Sought is the strain along [001] under uniaxial stress that brings the density of TaWTe8 (P422) to 7.510 g/cm³, to within 0.004 g/cm³, as calculated with PBE in CP2K. Runs can be done only at -1.5, -1, -0.5 and 0 %.

To begin, 0 % is tried, giving 7.425 g/cm³. Next step: -0.5 %, chosen because the value is too low and stretching a crystal usually lowers its density. This run gives 7.457 g/cm³. The straight line through the last two points meets the target near -1.33 %. Next, then, is -1.5 %, with 7.512 g/cm³. That result is close enough to the target of 7.510 g/cm³, and the search stops after three runs.